Goal: among 9 crystals of space group P3m1, one with a band gap of 0.4 eV, within 0.1 eV. Candidates run one by one with PBEsol+U in Quantum ESPRESSO. The mean nearest-neighbour distance of each candidate is known from earlier calculations.

| candidate | mean nearest-neighbour distance (Å) |
|---|---|
| HgZnTe2 | 2.6928 |
| MgZnO2 | 1.9753 |
| Zn2BeSeS2 | 2.2341 |
| BaTiSe3 | 2.7071 |
| ZnHgS2 | 2.3847 |
| ZnHgSe2 | 2.5068 |
| BaTiO3 | 2.1159 |
| BaTiTe3 | 2.9486 |
| MgZnSeS | 2.4193 |

Among crystals of space group P3m1, a larger mean nearest-neighbour distance has mostly gone with a smaller band gap in earlier results. The choice follows this.

Start with Zn2BeSeS2. Its band gap is 2.0 eV. The result is too high, so HgZnTe2 follows, its mean nearest-neighbour distance larger at 2.6928 Å. Result 0.0 eV. The last two results, joined by a straight line, reach the target at a mean nearest-neighbour distance of approximately 2.6011 Å. The next candidate is therefore ZnHgSe2 (2.5068 Å), giving 0.0 eV. That is too low, so the next candidate has a smaller mean nearest-neighbour distance: ZnHgS2, with 2.3847 Å. It gives 0.4 eV. It is within tolerance, so this is the crystal sought.